## Tuning the strain normal to the plane of NaCl (rock salt) through the biaxial strain in the (001) plane

This search looks for the biaxial strain in the (001) plane at which the strain normal to the plane of NaCl (rock salt) equals −0.324 %, with a tolerance of 0.060 %. The calculations are done with PBEsol in ABINIT. The accessible settings are limited to -1.5, -0.75, +0.75 and +1.5 %.

Run one is made at +1.5 % and gives −0.592 %.

The current result is too low, and a crystal that is stretched in a plane usually gets thinner across it. This points to −0.75 % as the next setting. The run there gives 0.312 %.

The last two runs, joined by a straight line, meet the target near +0.83 %. Of the available settings, +0.75 % is closest. It gives −0.304 %.

The target was −0.324 %. This result is within the tolerance, so no further run is needed.